Here we go through 11 crystals that contain bromine, calculating the band gap of one at a time with WC in FLEUR, until one reaches 4.63 eV within 0.10 eV. Before these calculations, all structures had been relaxed with LDA. Each candidate's mean atomic mass is available in advance, as listed below.

| candidate | structure | mean atomic mass (u) |
|---|---|---|
| K4BrCl3 | Pmmm | 42.83 |
| CsPbBr2Cl | P4/mmm | 107.07 |
| Cs4BrCl3 | Pmmm | 89.74 |
| CsBa2PBr2 | P-6m2 | 99.73 |
| NaYAsBr | R3m | 66.68 |
| Tl4BrCl3 | Pmmm | 125.47 |
| Na4BrCl3 | Pmmm | 34.78 |
| CsPbIBr2 | P4/mmm | 125.36 |
| Rb4BrCl3 | Pmmm | 66.02 |
| RbBr | CsCl type | 82.69 |
| CsPbBr2F | P4/mmm | 103.78 |

In earlier results for crystals that contain bromine, a higher mean atomic mass usually came with a smaller band gap. The search makes use of this.

The first candidate is Tl4BrCl3, and its band gap comes out as 1.39 eV. Since the value is too low, we move to Rb4BrCl3, which has a lower mean atomic mass (66.02 u). The result is 4.69 eV. This is the crystal we were after, which ends the search after two runs.